### Adjustment of strain along [010] under uniaxial stress to reach a prescribed density of states near the Fermi level for HfTiMo2 (P2/m)

At which strain along [010] under uniaxial stress does the density of states near the Fermi level of HfTiMo2 (P2/m) come to 1.141 states/eV per atom, within 0.006 states/eV per atom? This is answered by PBEsol calculations carried out in VASP 6.6.1. Results can be obtained at -1.6, -0.8, 0, +0.8 and +1.6 % and at no intermediate or additional settings.

The first run, at -1.6 %, gives 1.017 states/eV per atom. A result below the target was obtained at the very first setting, which lay at one end of the range. Only one direction was therefore left open, and -0.8 % was run next, giving 1.044 states/eV per atom.

From a straight line through the last two results, the target is expected at about +2.07 %. The run at +1.6 %, the nearest possible, gives 1.140 states/eV per atom. This result lies within the tolerance of the target value, so no further runs were made.